Calculations with r2SCAN in GPAW, done for one candidate at a time, are used to find which of 10 films with (010) faces has an electron affinity of 4.388 eV, within 0.100 eV. From earlier calculations, the band gap of every candidate is already known, as listed below.

| candidate | crystal structure | film | band gap (eV) |
|---|---|---|---|
| KCSN(010) | Pbcm | 9.9 Å | 4.7 |
| Al4Sb2AsP(010) | Cm | 10.4 Å | 0.8 |
| ZnSnAsP(010) | Cc | 4.1 Å | 1.2 |
| In3SbAsP(010) | Cm | 8.9 Å | 1.3 |
| CaC2(010) | C2/c | 4.1 Å | 3.8 |
| ZnHg2Te3(010) | Imm2 | 13.8 Å | 1.0 |
| SiGe(010) | Cm | 7.9 Å, H-capped | 1.4 |
| CdP2(010) | Pna2_1 | 11.0 Å | 1.1 |
| HfO2(010) | P2_1/c | 7.7 Å | 2.4 |
| YScO3(010) | P2_1/m | 7.5 Å | 3.8 |

In earlier results for films with (010) faces, those with a larger band gap were mostly the ones with a smaller electron affinity. This is used to pick the next candidate.

The first candidate is ZnSnAsP(010), with an electron affinity of 4.214 eV. With the value below the target, ZnHg2Te3(010) is tried next for its smaller band gap of 1.0 eV. The result is 4.221 eV. Since the result is too low, the next candidate has a smaller band gap. Al4Sb2AsP(010), with 0.8 eV, gives 4.412 eV. With this crystal found, the search is complete after three runs.